Among 13 crystals that contain boron, we search for one with a net spin moment per atom of 0.53 μB, within 0.03 μB, calculating each candidate in turn with LDA in VASP 6.6.1.

Earlier calculations already give the density of states near the Fermi level of each candidate, listed below.

| candidate | DOS within 0.2 eV of the Fermi level (states/eV per atom) |
|---|---|
| Fe2B (I4/mcm) | 1.1 |
| MnFe2NiB4 (Pm) | 0.6 |
| Fe3NiB2 (Fmm2) | 1.0 |
| Fe2CoNiB4 (Pm) | 0.6 |
| FeB (Pnma) | 0.8 |
| Co2B (I4/mcm) | 1.1 |
| FePtB2 (Amm2) | 0.5 |
| LaCo3B (Pm-3m) | 0.7 |
| MnNi3B2C2 (P-6m2) | 0.6 |
| FeCuBC (Amm2) | 0.6 |
| MnPd3B2C2 (P-6m2) | 0.4 |
| FePdB2 (Amm2) | 0.6 |
| FeCoB2 (Amm2) | 0.7 |

The search draws on a trend in earlier results for crystals that contain boron. Those with a higher density of states near the Fermi level mostly show a larger net spin moment per atom.

We begin with FeCuBC, which gives 0.00 μB. That is too low, so we pick a crystal with a higher density of states near the Fermi level: Fe2B, with 1.1 states/eV per atom. It gives 0.72 μB. Drawing a straight line through the latest two points, we expect the target at a density of states near the Fermi level of about 1.0 states/eV per atom. Fe3NiB2, with 1.0 states/eV per atom, is the nearest choice and returns 0.69 μB. That is too high, so we pick a crystal with a lower density of states near the Fermi level: FeB, with 0.8 states/eV per atom. It gives 0.52 μB. That matches the target of 0.53 μB, and the search ends after four runs.